Looking through films that contain scandium for a given density of states near the Fermi level

I am looking for a crystal among 8 films that contain scandium whose density of states near the Fermi level is 2.4 states/eV per atom, within 0.1 states/eV per atom. Each candidate is calculated in turn with LDA in GPAW. Earlier calculations provide the mean nearest-neighbour distance for all candidates, listed here.

```
candidate        crystal structure                     film  mean nearest-neighbour distance (Å)
ScRuGe(10-10)                P-62m                    5.9 Å                                2.521
SrScSi2(100)                     –   9 Å, Sc at the surface                                2.696
LiSc(0001)                       –  10 Å, Sc at the surface                                3.053
ScZr2C3(001)                I4/mmm                   13.8 Å                                2.268
ScSb(001)                rock salt                   11.5 Å                                2.834
YSc(001)                         –  10 Å, Sc at the surface                                3.217
ScCoSi(010)                   Pnma                    7.9 Å                                2.348
ScCoTeSe(11-20)               P3m1                    3.7 Å                                2.415
```

For films that contain scandium, earlier results suggest that a larger mean nearest-neighbour distance mostly goes with a higher density of states near the Fermi level, and the choice of candidates follows this. I start with ScRuGe(10-10), which gives 0.9 states/eV per atom. Since the value is too low, a larger mean nearest-neighbour distance is needed. YSc(001) has 3.217 Å and gives 2.4 states/eV per atom. So this is the crystal that fits the target of 2.4 states/eV per atom. The search ends after two runs.